The following question is considered: at which strain along [0001] under uniaxial stress is a volume per atom of 23.9 Å³ obtained for HfSe2 (CdI2 type), within 0.1 Å³? It is answered by calculations with PET-OMat-S+D3(BJ) in UPET. The settings open to calculation are restricted to -2, -1, 0, +1 and +2 %.

The first run, at +2 %, gives 24.7 Å³. Because the current result is too high and stretching a crystal usually gives it more volume, the search proceeds to 0 %. The value found there is 24.3 Å³. A straight line drawn through the last two points meets the target at about -2.0 %. The next run is carried out at the nearest available setting, -2 %, with the result 23.9 Å³. The target of 23.9 Å³ is reached at -2 %, where 23.9 Å³ is found, and the search is concluded after three runs.